At which strain along [100] under uniaxial stress does the band gap of Al3As2P (I-4m2) come to 1.39 eV, within 0.01 eV? Calculations with PBE in VASP answer this. At present, the runs are limited to -2.25, -1.5, -0.75 and 0 %.

The first run, at -2.25 %, gives 1.29 eV. Starting from an end of the range produced a value that was too low, so all remaining candidates lie on one side. Next in line is -0.75 %, with a result of 1.43 eV. A linear estimate from the previous two runs gives about -1.18 %. Next comes -1.5 %, the nearest available setting, with 1.36 eV. Although the target of 1.39 eV lies between the results for -1.5 % and -0.75 %, no available setting reaches it within the tolerance. These two settings are neighbours. The closest result belongs to -1.5 %, at 1.36 eV, and interpolating linearly gives about -1.18 % for the target.